The aim was to find the biaxial strain in the (11-20) plane at which SiC (wurtzite) has a mean nearest-neighbour distance of 1.873 Å, to within 0.002 Å, using PBEsol calculations in VASP 6.6.1. Calculations are available only at -1.6, -0.8, 0, +0.8 and +1.6 %, so the answer is limited to these settings.

A first calculation at 0 % yields 1.884 Å.

So far the result is too high. Because stretching a crystal usually moves its atoms apart, the search continued with -0.8 % and obtained 1.874 Å. That is close enough to the target, 1.873 Å, and the search stops here after two runs.